## Solution: choosing the pressure that gives In5AsP4 (I-4) its wanted minimum direct gap

For In5AsP4 (I-4), find the pressure at which the minimum direct gap comes to 1.40 eV within 0.03 eV. Each run is a calculation with HSE06@PBE in GPAW. The crystal structures were relaxed beforehand with another method, PBE. At settings other than 0, 2, 4 and 6 GPa, no runs are possible.

Starting at 2 GPa, the result is 1.08 eV.

The result lies below the target. To find the direction, a second run is made at 0 GPa: 0.88 eV.

Drawing a straight line through the last two results puts the target at about 5.2 GPa, so 6 GPa is run next and gives 1.40 eV.

This is within the tolerance, so the search ends here.

The table below collects every run from the steps above, in the order they were carried out.

```
pressure (GPa)  minimum direct gap (eV)
2                                  1.08
0                                  0.88
6                                  1.40
```